## Biaxial strain in the (0001) plane required for a target density in SiGe8C7 (P3m1)

The task is to find the biaxial strain in the (0001) plane at which the density of SiGe8C7 (P3m1) reaches 5.12 g/cm³, within 0.01 g/cm³. This is determined by calculations with r2SCAN+rVV10 in VASP 6.6.1. Permitted settings for the runs: -0.8, 0, +0.8 and +1.6 %.

At 0 %, the calculated value is 5.28 g/cm³.

Stretching a crystal usually lowers its density, and the value so far is too high. The next run accordingly uses +0.8 % and yields 5.20 g/cm³.

A straight line through the last two points meets the target at about +1.60 %, so the next run is at +1.6 %, the nearest available setting. It gives 5.12 g/cm³.

The target is reached at +1.6 % (5.12 g/cm³), after three runs.